# Choice of the pressure for a given volume per atom of Li2Te (antifluorite)

We search for the pressure that brings the volume per atom of Li2Te (antifluorite) to 20.49 Å³ ± 0.10 Å³. All runs use r2SCAN+rVV10 in VASP. Calculations can be done at 0, 1.5, 3 and 4.5 GPa only.

At 0 GPa, the first run gives 22.79 Å³. The current result is too high. It is known that pressure lowers the volume per atom. This points to 3 GPa, which gives 20.82 Å³.

The direction was right, the step too short. We continue to 4.5 GPa and get 20.09 Å³. No available setting meets the target. The results for the neighbouring settings 3 GPa and 4.5 GPa bracket 20.49 Å³, but both lie outside the tolerance. 3 GPa comes closest, at 20.82 Å³. Between the two, a straight line gives about 3.7 GPa.